For 10 crystals that contain vanadium, the elastic constant C13 is not yet known. The crystal that reaches 135.25 GPa, within 4.00 GPa, is located by calculating the candidates successively with SevenNet-0 in SevenNet.

The table below gives, for each candidate, the formation energy obtained in earlier calculations.

```
candidate         formation energy (eV/atom)
VMnSb2 (P-3m1)                       -0.0131
TaVN2 (P-6m2)                        -0.9148
VAl2Mo5 (P-4m2)                      -0.2464
V2CrWN4 (P-3m1)                      -0.7222
V2Mo (P6_3/mmc)                      -0.0374
Hf2V (P-6m2)                          0.2406
Zr2Ti2VN5 (R-3m)                     -1.5117
SrVBi2 (I4/mmm)                      -0.2424
Zr2V (P-6m2)                          0.3087
V4CoRu (P4/mmm)                       0.2099
```

Earlier results for crystals that contain vanadium show that those with a higher formation energy mostly have a lower elastic constant C13. This guides the choice of candidates.

For Zr2Ti2VN5, the first candidate, the calculation yields 178.95 GPa. This is too high, so a crystal with a higher formation energy is taken next: TaVN2, whose formation energy is -0.9148 eV/atom. It gives 165.65 GPa. Since the value is too high, V2CrWN4 is calculated next, its formation energy (-0.7222 eV/atom) being higher. The result is 134.58 GPa. Its value lies within the tolerance, and this crystal is accordingly the one that was sought. The search required three runs.